Goal: a density of 5.63 g/cm³ ± 0.01 g/cm³ for ZnCd3Se4 (P3m1), by varying the biaxial strain in the (0001) plane. Calculations: PBEsol, Quantum ESPRESSO. The search is restricted to the settings -2.25, -1.5, -0.75 and 0 %.

Start at -1.5 %, which gives 5.68 g/cm³.

The current value is too high. As stretching a crystal usually lowers its density, 0 % is the setting to try next. It gives 5.58 g/cm³.

Drawing a straight line through the last two results gives roughly -0.75 %. The closest setting, -0.75 %, yields 5.63 g/cm³.

The result is close enough to 5.63 g/cm³, so the search is complete after three runs.